The strain along [111] under uniaxial stress at which the density of CoSi2 (fluorite) reaches 5.158 g/cm³, within 0.004 g/cm³, is determined from calculations with LDA in CP2K 2026.2. The set of settings for which runs are possible is limited to -1.2, 0, +1.2 and +2.4 %.

At 0 %, a value of 5.214 g/cm³ is obtained.

The last value was found to be too high. This points to the side of +1.2 %, because stretching a crystal usually lowers its density, and a value of 5.186 g/cm³ was obtained with that setting.

A linear estimate from the last two runs places the target at about +2.4 %. The calculation is therefore performed at +2.4 %, the closest available setting, and yields 5.160 g/cm³.

At +2.4 %, the value of 5.160 g/cm³ meets the target of 5.158 g/cm³, after three runs in total.